A search among crystals of space group Pm-3n for a given lattice parameter a

The goal was to identify which of 13 crystals of space group Pm-3n has a lattice parameter a of 5.2079 Å to within 0.0200 Å. For this purpose, the lattice parameter a was calculated with SevenNet-l3i5 in SevenNet 0.13.0, one candidate after another.

For all candidates, the mean atomic mass is available in advance and is summarized below.

```
candidate,mean atomic mass (u)
Nb3Ir,117.73
Nb3Si,76.70
Mo3Si,78.98
V3As,56.94
Nb3Pt,118.45
VGa3,65.03
V3Ge,56.36
Ti3Sb,66.34
VSi3,33.80
ReW3,184.43
Ga3Au,101.53
V3Al,44.95
Mo3Ge,90.12
```

Since earlier results for crystals of space group Pm-3n show that a larger lattice parameter a is mostly found where the mean atomic mass is higher, the search was directed accordingly.

1. The initial calculation, for V3Al, gives 4.8081 Å.
2. As the value lies below the target, the search continued with Nb3Pt, which has a higher mean atomic mass of 118.45 u and gives 5.2070 Å.

This crystal is therefore the one sought, and the search ended after two runs.